Finding the pressure that gives Sr2PtS2O2 (Imm2) a set mean nearest-neighbour distance

The task is to set the pressure so that the mean nearest-neighbour distance of Sr2PtS2O2 (Imm2) is 2.250 Å, give or take 0.002 Å. We use PBE calculations in VASP. The runs are limited to 0, 3, 6 and 9 GPa.

The first result, at 0 GPa, is 2.283 Å. The value so far is too high. We know that pressure usually brings the atoms closer together. So the next run used 3 GPa. It gave 2.265 Å. We draw a straight line through the last two results. It meets the target at about 5.5 GPa. So we run at 6 GPa, the closest available setting, and get 2.249 Å. This is within the tolerance, and the search is finished.